Our aim is a surface energy of 2.787 J/m² for ZrTiN2 (R-3m), within 0.009 J/m², by choosing the thickness of a film with (11-20) faces. We find the right setting through PBEsol calculations done with Quantum ESPRESSO. For this question, results are available only for 4.7, 6.2, 7.8 and 9.3 Å.

The first run, at 4.7 Å, gives 2.967 J/m². Too high at the first, end-of-range setting. That leaves settings on one side only. The next, 7.8 Å, gives 2.893 J/m². Since the last step went the right way without going far enough, we take 9.3 Å, further along. It yields 2.793 J/m². This is within the tolerance, so the search ends here.